The pressure at which CaCO3 (R-3c) reaches a desired effective hole mass

To find where the effective hole mass of CaCO3 (R-3c) comes to 2.49 mₑ, within 0.02 mₑ, we vary the pressure and calculate each setting with r2SCAN in VASP 6.6.1. Each candidate setting must come from this list: 0, 5, 10 and 20 GPa.

We start at 0 GPa and obtain 2.66 mₑ. No setting lies past the first one, and that first run gives a value that is too high. The search therefore turns to the remaining side and tries 5 GPa, which produces 2.52 mₑ.

The direction is right, the distance not yet. At 10 GPa, the value is 2.43 mₑ. The target of 2.49 mₑ lies between the results for 5 GPa and 10 GPa, two neighbouring settings, yet neither result falls within the tolerance. The closer one is 5 GPa, with 2.52 mₑ. A straight line between the two results reaches the target at about 6.7 GPa.